Target for TaWC2 (C2/m): a mean nearest-neighbour distance of 2.147 Å, within 0.001 Å. I change the biaxial strain in the (001) plane and calculate each setting with PBEsol in GPAW. Runs are possible at -2.25, -1.5, -0.75 and 0 % and at no other setting.

Starting at 0 %, I get 2.154 Å. Result is too high. From physics, stretching a crystal usually moves its atoms apart. Next I ran -0.75 %, and it gave 2.147 Å. This is within tolerance, so the search ends after two runs.